## Determination of the pressure required for a given change in volume per atom of SnSiO4 (Pmma)

The target is a change in volume per atom of -5.077 % for SnSiO4 (Pmma), with a tolerance of 0.200 %. The pressure is varied between runs, each calculated with PBE in VASP. At settings other than 1.5, 3, 4.5 and 6 GPa, no runs could be done.

The calculation at 3 GPa serves as a starting point and gives -2.745 %. Being too high, the result calls for a change of setting whose direction is not yet known. The run at 1.5 GPa gives -1.417 %.

By a linear estimate based on the last two runs, the target lies at about 5.6 GPa. The next run is therefore at 6 GPa, with the result -5.193 %. This lies within the tolerance, and the search ends after three runs.